### Screening crystals that contain strontium for their formation energy

This section describes a search among 16 crystals that contain strontium for a formation energy of -2.1423 eV/atom, allowing 0.1000 eV/atom. Candidates are calculated one at a time with PBE in CP2K 2026.2. Earlier calculations provide the volume per atom of every candidate. These values are collected in the following table.

| candidate | volume per atom (Å³) |
|---|---|
| SrHfO3 (cubic perovskite) | 14.1 |
| Sr2LiReO6 (Fm-3m) | 12.6 |
| SrLi3ScTe4 (P-43m) | 34.0 |
| Ba6Sr6Pb4S3O (Fmm2) | 39.2 |
| BaSrTiPbO6 (Cm) | 14.3 |
| Sr2CuO3 (Immm) | 15.2 |
| SrAl2Si2 (P-3m1) | 22.7 |
| SrZrO3 (cubic perovskite) | 14.7 |
| Sr2ZrHfO6 (Amm2) | 14.4 |
| BaSrZr2O6 (R3m) | 15.0 |
| BaSrRuPbO6 (I-4) | 15.4 |
| CsSrI3 (P1) | 55.0 |
| SrAl2Ga2 (P-3m1) | 24.7 |
| SrMgMoPbO6 (I-4) | 13.0 |
| SrTe (rock salt) | 38.2 |
| SrCuF3 (P2/m) | 22.1 |

The search is guided by a trend seen in earlier results for crystals that contain strontium, namely that those with a larger volume per atom mostly also have a higher formation energy.

1. Our first calculation is for BaSrZr2O6, and the result is -3.2759 eV/atom.
2. Since the value is too low, we choose SrAl2Ga2, which has a larger volume per atom of 24.7 Å³. The calculation yields -0.1944 eV/atom.
3. Drawing a straight line through the last two results, we expect the target near a volume per atom of 18.6 Å³. The closest remaining candidate is BaSrRuPbO6 (15.4 Å³), which yields -1.7344 eV/atom.
4. We are above the target, so a crystal with a smaller volume per atom comes next. For Sr2CuO3, with 15.2 Å³, the value is -2.0784 eV/atom.

This is close enough to the target of -2.1423 eV/atom, so this is the crystal we set out to find.